## Finding the biaxial strain in the (010) plane that gives YSc6N7 (C2/m) a target volume per atom

Which biaxial strain in the (010) plane gives YSc6N7 (C2/m) a volume per atom of 11.625 Å³, to within 0.040 Å³? Runs with MACE-MPA-0+D3(BJ) in MACE 0.3.16 settle the question. For this task, you pick your runs from -2, -1, 0, +1 and +2 % and from nothing else.

The first run, at 0 %, gives 11.697 Å³. So far the result is too high. We know that stretching a crystal usually gives it more volume. This tells us which side to search, and the next run uses -2 %, which gives 11.334 Å³. You now know the target lies between -2 % and 0 %. A run at -1 % gives 11.512 Å³. The target of 11.625 Å³ lies between the results for -1 % and 0 %, which are neighbours among the available settings. Neither result falls within the tolerance, so the search ends without a match. The closest is 0 % with 11.697 Å³, and linear interpolation puts the target at about -0.4 %.